Reaching a set band gap in ZrTiPb2O6 (P4mm) by changing the biaxial strain in the (100) plane

Target: a band gap of 4.14 eV for ZrTiPb2O6 (P4mm), with a tolerance of 0.01 eV. We vary the biaxial strain in the (100) plane and calculate each case with GLLB-SC in GPAW 26.7.0. The atoms sit where a prior PBEsol relaxation put them. Any run has to use one of -3, -2, -1 and 0 %. Settings in between are not available.

At 0 % the result is 4.16 eV. The first run used an end of the available range and gave a value above the target. Only settings on one side remain, so -2 % is run next. It gives 4.03 eV.

The runs at -2 % and 0 % enclose the target. A run at -1 %, between them, gives 4.13 eV. This is close enough to 4.14 eV, within the tolerance. The search ends after three runs.